At which strain along [010] under uniaxial stress does the transverse strain of CuAu2Sn3 (C2/m) hit 0.643 %, within 0.080 %? We find out by running MACE-MPA-0 calculations in MACE 0.3.16. For this study, runs are limited to -2, -1, +1 and +2 %, with nothing in between.

Our first run is at +1 %. It comes out at −0.384 %. So far the result is too low. We know that a crystal that is stretched in one direction usually shrinks across it, so that points to −1 % as the next setting. It gives 0.400 %. A straight line through the last two runs reaches the target at about −1.6 %. The nearest available setting is −2 %, which gives 0.809 %. No setting hits the target. The target of 0.643 % falls between the results for −2 % and −1 %, but neither lands within the tolerance. The closest is −2 %, at 0.809 %. A straight line between the two puts the target at roughly −1.6 %.